The aim was to find, among 10 antimony-doped crystals, a crystal whose maximum gap near the Fermi level equals 0.6 eV to within 0.1 eV. Each candidate was calculated in turn using PBE in the unnamed plane-wave code.

The table below gives the distance to the site's neighbours of every candidate as known from previous calculations.

| candidate | crystal structure | defect | mean distance to neighbours (Å) |
|---|---|---|---|
| BeCdSn2P4 | I-4 | Sb-doped, cell of 32 atoms | 2.58 |
| Si4SnC5 | R3m | Sb-doped, cell of 70 atoms | 2.13 |
| WSiO4 | I-4m2 | Sb-doped, cell of 24 atoms | 2.13 |
| Hf2SiGeO8 | I-4 | Sb-doped, cell of 60 atoms | 2.00 |
| Si7Ge8Sn | Cm | Sb-doped, cell of 32 atoms | 2.68 |
| Mg2SiSnO6 | R3 | Sb-doped, cell of 40 atoms | 2.13 |
| Zn2GeSnO6 | R3 | Sb-doped, cell of 40 atoms | 2.03 |
| Si3Ge3N8 | Pm | Sb-doped, cell of 28 atoms | 2.03 |
| In2Ge2O7 | Fd-3m | Sb-doped, cell of 44 atoms | 2.00 |
| Zn3CdSeS3 | Cm | Sb-doped, +1.6% biaxial strain in the (001) plane, cell of 32 atoms | 2.62 |

In previous work on antimony-doped crystals, crystals with a larger distance to the site's neighbours were found for the most part to have a smaller maximum gap near the Fermi level. This observation informed the order in which candidates were examined.

For the first candidate, Sb-doped WSiO4, the calculation gave 0.9 eV. The result lies above the target. The next candidate, Sb-doped BeCdSn2P4, has a larger distance to the site's neighbours (2.58 Å) and gave 0.6 eV. As the value lies within the tolerance, this is the crystal sought, found after two runs.